Search over biaxial strain in the (0001) plane for the target Fermi velocity of Cd (hcp)

Target: a Fermi velocity of 12.92 ×10⁵ m/s for Cd (hcp), tolerance 0.06 ×10⁵ m/s. Variable: biaxial strain in the (0001) plane. Calculations: PBE in VASP. The set of permitted settings is -2, -1, 0 and +1 %. Runs outside this set are not possible.

At +1 %, the first result is 11.78 ×10⁵ m/s. First run at an extreme setting: value too low. Remaining settings are all on one side. Next run: -1 %, result 12.74 ×10⁵ m/s. The step was too small. Going further, to -2 %, gives 12.93 ×10⁵ m/s. The target of 12.92 ×10⁵ m/s is met at -2 %, with 12.93 ×10⁵ m/s. Interpolated between runs, the value would be exactly 12.92 ×10⁵ m/s at roughly -1.95 %.